Calculations with r2SCAN in VASP are carried out at several settings of pressure in order to determine where the lattice parameter c of Si5Ge3 (Cm) reaches 6.5488 Å, within 0.0090 Å. Calculations are available only at the following settings: 0, 2, 4, 6 and 8 GPa.

Starting at 2 GPa, the value obtained is 6.6768 Å. At this stage the result is too high. It is known that pressure usually shortens the lattice parameters. The search therefore moves to 6 GPa, where the calculated value is 6.5900 Å.

The straight line through the two latest results crosses the target at about 7.9 GPa. Accordingly, the next run is made at 8 GPa, the closest available setting. It gives 6.5520 Å. The deviation from 6.5488 Å is within the tolerance. The search is therefore complete after three runs.